# Matching a target formation energy within crystals of four elements

This search covers 9 crystals of four elements. It looks for a formation energy of -2.181 eV/atom, within 0.080 eV/atom. Each run is a PBE calculation in GPAW for a single candidate. Known mean atomic masses of the candidates:

| candidate | structure | mean atomic mass (u) |
|---|---|---|
| LuRe2SiC | Cmcm | 117.50 |
| In2H2ClF3 | Fmmm | 40.51 |
| Ta2MnFeO8 | Cm | 50.06 |
| AlGaCdTe4 | I-4 | 102.79 |
| HfSiGeSe6 | P2 | 83.67 |
| SrCaTi2O6 | Pmm2 | 31.94 |
| In6IrSn2O8 | Fm-3m | 73.33 |
| Ge2Sn2TeS3 | Pmmm | 75.81 |
| AlIn2AuSb4 | P-4m2 | 117.58 |

Guide for the search: earlier results for crystals of four elements. In these, the formation energy is mostly higher where the mean atomic mass is higher. AlGaCdTe4 is calculated first. It gives -0.427 eV/atom. Since the value is too high, Ta2MnFeO8 follows. Its mean atomic mass of 50.06 u is lower. The calculation gives -2.207 eV/atom. The condition is fulfilled by this crystal. No further candidates are examined.